This search determines the share of Tc replaced by Co that brings the mean nearest-neighbour distance of Tc (hcp) to 2.5431 Å (tolerance 0.0100 Å). Each run is a MACE-MPA-0 calculation in MACE. Runs are available only at 0, 25, 50, 75 and 100 %.

Run 1 at 25 %: 2.5975 Å. The value exceeds the target. With a single point the direction is unknown, so the next run is at 75 %, giving 2.5025 Å. A linear estimate from the last two runs puts the target near 54 %. The closest setting available is 50 %, and it yields 2.5396 Å. The result matches the target of 2.5431 Å within the tolerance, so the search stops after three runs.

The following table gives every run in the sequence in which it was carried out.

```
share replaced (%)  mean nearest-neighbour distance (Å)
25                                               2.5975
75                                               2.5025
50                                               2.5396
```